The question is which pressure gives BaZrAl2O6 (R32) a mean nearest-neighbour distance of 1.994 Å, allowing a deviation of 0.001 Å. I answer it with LAMMPS 22 Jul 2025, at the rigid-ion Morse level. Calculations can be done at 0, 2, 4 and 6 GPa and at no other settings.

The run at 0 GPa comes first and gives 2.001 Å. With the value too high at this point, I use the fact that pressure usually brings the atoms closer together. Accordingly I run 4 GPa next, which gives 1.988 Å. On a straight line through the last two runs the target lies at about 2.2 GPa, so I go to 2 GPa, the nearest setting on offer. It gives 1.994 Å. With this value inside the tolerance, the search is complete after three runs.